Screening crystals that contain zirconium by volume per atom

Aim: among 14 crystals that contain zirconium, find one with a volume per atom of 10.28 Å³, within 0.60 Å³. Candidates are calculated one by one with PBE in VASP.

Known in advance for every candidate is its mean atomic mass, given here.

```
candidate       structure  mean atomic mass (u)
Zr5Nb                Pmmm                 91.50
ZrCoP        half-Heusler                 60.38
ZrTiB4               Immm                 30.39
ZrTiO4               R-3m                 33.85
SrZrGaSb             Amm2                 92.58
Zr6NiTe2            P-62m                 95.69
ZrVC2              P4/mmm                 41.55
NaLaZr2O6            Imm2                 44.03
La2Zr3ZnO10         I-4m2                 48.55
KZrTiBiO6              Cm                 48.32
BaSrZrHfO6           C2/c                 59.07
Ca2ZrTiO6            P4mm                 31.52
ZrHfSe4             P-4m2                 97.60
ZrHf2O6              Immm                 60.47
```

Among crystals that contain zirconium, a higher mean atomic mass has mostly gone with a larger volume per atom in earlier results. The search uses this as a guide, within crystals that contain zirconium.

For ZrTiB4, the first candidate, the volume per atom is 9.50 Å³. That is too low, so next comes a crystal with a higher mean atomic mass: ZrTiO4, at 33.85 u. It gives 10.30 Å³. This is the crystal that was looked for, so the search ends here.